**Screening crystals that contain lead for a target formation energy**

Problem: which of 9 crystals that contain lead has a formation energy of −2.50 eV/atom, within 0.09 eV/atom? The formation energy is calculated for one candidate at a time with PBE in SIESTA 5.4.2. From earlier calculations we already have the volume per atom for every candidate:

\begin{tabular}{lrr}
\hline
candidate & structure & volume per atom (Å³) \\
\hline
ZrTiPb2O6 & Amm2 & 14.1 \\
Sr2HfPbO6 & P4/mmm & 15.1 \\
TaPb2BiO6 & Amm2 & 17.8 \\
LiCuPb & P6\_3/mmc & 19.1 \\
Li4ZnRh2Pb & R3m & 15.0 \\
Ti2SnPbO6 & R-3 & 16.1 \\
Na2SnPbI6 & P4/m & 45.6 \\
Ca4SnPbO8 & P2/m & 14.0 \\
CaZr2PbO6 & P4mm & 14.7 \\
\hline
\end{tabular}

Among crystals that contain lead, earlier results show that the formation energy is mostly higher where the volume per atom is larger. This rule guides the search.

We begin with CaZr2PbO6 and obtain −2.91 eV/atom.

To bring the value up, the next candidate has a larger volume per atom: LiCuPb (19.1 Å³). It returns −0.03 eV/atom.

By a straight line through the two latest results, the target lies near a volume per atom of 15.3 Å³. Trying Sr2HfPbO6 (15.1 Å³) gives −2.58 eV/atom.

This is the crystal we were looking for, so the search ends.